Which of 9 crystals that contain lanthanum has a band gap of 3.24 eV, within 0.20 eV? I calculated the band gap with LAK in VASP, one candidate at a time. I had relaxed the crystal structures with PBEsol before these calculations.

The mean atomic mass of each candidate is already known and is listed below.

```
candidate,structure,mean atomic mass (u)
KLaBi,Imm2,129.0
LaAs3O8,Cm,41.0
LaAgO2,R-3m,69.7
LaAgSb2,P4/nmm,122.6
LaTiCoAu,Amm2,110.7
LaTaO4,I-4m2,64.0
KLaHf2O6,Amm2,63.1
NaLaZr2O6,P4/mmm,44.0
LiLa3Au2O6,C2/m,76.1
```

For crystals that contain lanthanum, earlier results indicate that a higher mean atomic mass mostly goes with a smaller value of band gap, and I chose the candidates with this in mind.

1. For the first candidate, KLaHf2O6, the band gap is 4.31 eV.
2. That is too high, so I turned next to a crystal with a higher mean atomic mass: LiLa3Au2O6, whose mean atomic mass is 76.1 u. It gives 3.19 eV.

This crystal is the one I was looking for.